Finding the thickness of a film with (11-20) faces that gives MoSiC2 (R3m) the wanted mean nearest-neighbour distance

The aim here is to find the thickness of a film with (11-20) faces at which MoSiC2 (R3m) has a mean nearest-neighbour distance of 1.8766 Å, within 0.0010 Å. The calculations use PET-OMat-S in UPET. Keep in mind that results exist only at 4.7, 6.2, 7.8 and 9.3 Å.

The first run, at 7.8 Å, gives 1.8850 Å.

That is too high, and one run doesn't show which way to go, so a second run follows at 9.3 Å. It gives 1.8900 Å.

The direction was wrong. Going the other way, the next run at 6.2 Å gives 1.8770 Å.

That result is within the tolerance, which ends the search.

For reference, this is the full set of runs, in the order in which we made them.

| thickness (Å) | mean nearest-neighbour distance (Å) |
|---|---|
| 7.8 | 1.8850 |
| 9.3 | 1.8900 |
| 6.2 | 1.8770 |